Worked example: choosing from crystals with the cubic Laves structure that contain platinum by lattice parameter a

Among 10 crystals with the cubic Laves structure that contain platinum, which one has a lattice parameter a equal to 6.6817 Å, to within 0.0200 Å? We answer this by calculating the lattice parameter a of candidates in turn, using PBEsol in VASP. For every candidate the mean atomic mass is known beforehand, as listed here.

| candidate | mean atomic mass (u) |
|---|---|
| LiPt2 | 132 |
| BaPt2 | 176 |
| NaPt2 | 138 |
| GdPt2 | 182 |
| SrPt2 | 159 |
| Cu2Pt | 107 |
| ScPt2 | 145 |
| YPt2 | 160 |
| LaPt2 | 176 |
| CaPt2 | 143 |

For crystals with the cubic Laves structure that contain platinum, earlier results indicate that the lattice parameter a is mostly larger where the mean atomic mass is higher. We let this steer the search.

The first candidate is NaPt2, whose lattice parameter a comes out at 7.4759 Å. Since the value is too high, we choose Cu2Pt, with a lower mean atomic mass of 107 u, and obtain 6.6851 Å. This is the crystal that meets the target of 6.6817 Å, and we stop after two runs.